We search for the strain along [100] under uniaxial stress that brings the density of SrTiO3 (I4/mcm) to 5.129 g/cm³, with a tolerance of 0.005 g/cm³. Each run uses PET-MAD-S 1.6 in UPET 0.3.1. Only the settings -1, 0, +1 and +2 % are available for runs.

Starting at 0 % gives 5.117 g/cm³. The value so far is too low. Since stretching a crystal usually lowers its density, the next run uses −1 %. It gives 5.144 g/cm³. No available setting meets the target of 5.129 g/cm³. It lies between the results for the neighbouring settings −1 % and 0 %, but both miss the tolerance. The best of the two is 0 %, which gives 5.117 g/cm³. Linear interpolation places the target near −0.4 %.